For GaInS2 (single layer), we search for the biaxial strain in its plane that brings the film height to 5.019 Å, accepting any result within 0.007 Å. All runs use PBE in VASP 6.6.1. Runs are available at -2, -1, 0, +1 and +2 % and at no other settings.

The first run, at 0 %, gives 4.947 Å.

This is too low. With a single run we cannot tell which direction to move, so a second run is made at +2 %. It gives 4.872 Å.

Fitting a straight line through the last two runs, we expect the target near -1.9 %. The closest setting available is -2 %, and there the result is 5.018 Å.

That meets the target: at -2 % the result is 5.018 Å, found after three runs.